### Tuning the minimum direct gap of Ti2Ag5F13 (C2/m) by biaxial strain in the (001) plane

I ask at which biaxial strain in the (001) plane the minimum direct gap of Ti2Ag5F13 (C2/m) reaches 3.63 eV, within 0.01 eV, and answer it with HSE06 calculations in VASP. The structures used here had been relaxed beforehand with PBEsol, not with the method of the calculations themselves. I can only run calculations at the following settings: 0, +0.5, +1 and +1.5 %.

I start at 0 % and obtain 3.58 eV.
I began at an extreme setting, and the value came out too low. That leaves the settings on a single side, and of these I take +1 % next. The result is 3.63 eV.
This result lies close enough to 3.63 eV, and the search ends after two runs.